## Cu2Ag3AuSn2 (Amm2): lattice parameter b against pressure

Target: a lattice parameter b of 5.6280 Å for Cu2Ag3AuSn2 (Amm2), within 0.0100 Å. The pressure is varied in PBEsol runs with GPAW. The only available settings are 0, 5, 10, 15 and 20 GPa.

At 0 GPa, the first run gives 5.9184 Å. The value so far is too high. Since pressure usually shortens the lattice parameters, the next run uses 10 GPa, which gives 5.7446 Å.

A straight line through the two latest runs hits the target at about 16.7 GPa. At 15 GPa, the nearest available setting, the result is 5.6862 Å. From the last two runs, a straight line points to about 20.0 GPa. Running at the nearest setting, 20 GPa, gives 5.6347 Å. The target, 5.6280 Å, is reached within tolerance, so the search ends here after four runs.